Candidates from crystals that contain indium with a prescribed effective hole mass

This section describes a search among 9 crystals that contain indium for an effective hole mass of 0.554 mₑ (tolerance 0.030 mₑ). Candidates were calculated sequentially with PBEsol in VASP.

The table below gives the minimum direct gap of each candidate, taken from earlier calculations.

```
candidate            minimum direct gap (eV)
CsInO2 (P6_3/mmc)                       2.10
In5B3N8 (Cmm2)                          0.41
AlGaIn2Se6 (P1)                         0.77
ScAl2InN4 (Imma)                        1.85
ScInN2 (I-42d)                          2.31
Sc2Al3InN6 (P-3m1)                      1.90
ScAlGaInAs4 (Pm)                        0.58
Cs2In2Br3Cl3 (Fmm2)                     1.50
Zn2InAgS4 (I-42m)                       0.99
```

Among crystals that contain indium, a larger minimum direct gap has in earlier results mostly gone with a larger effective hole mass. The selection of candidates was guided accordingly.

The first candidate is Sc2Al3InN6, for which the effective hole mass comes out at 0.639 mₑ.

As the result exceeds the target, we turned to ScAl2InN4, whose minimum direct gap is smaller (1.85 eV). The calculated value is 0.537 mₑ.

This is the crystal sought, identified after two runs.